# Protocol: setting the mean nearest-neighbour distance of BiSbSe3 (single layer) through the biaxial strain in its plane

The question here is which biaxial strain in its plane gives BiSbSe3 (single layer) a mean nearest-neighbour distance of 2.860 Å, to within 0.002 Å. Calculations with r2SCAN+D4, run in VASP 6.6.1, are used to answer it. We can perform runs at 0, +0.75, +1.5 and +2.25 %, but at no other settings.

A first calculation at +1.5 % returns 2.869 Å. Because stretching a crystal usually moves its atoms apart, a result that is too high tells us which side to search next. The protocol takes 0 % and obtains 2.855 Å.

A straight line through the last two runs reaches the target at about +0.54 %. The nearest available setting is +0.75 %, which gives 2.863 Å. The search ends without a match. Between 0 % and +0.75 % there is no further setting, and the target of 2.860 Å lies between their results. Neither is close enough. The nearer result belongs to +0.75 %, namely 2.863 Å. Interpolating linearly, the target would be reached at about +0.47 %.

For reference, every run from the steps above is collected here in the order it was made.

| strain (%) | mean nearest-neighbour distance (Å) |
|---|---|
| 1.5 | 2.869 |
| 0 | 2.855 |
| 0.75 | 2.863 |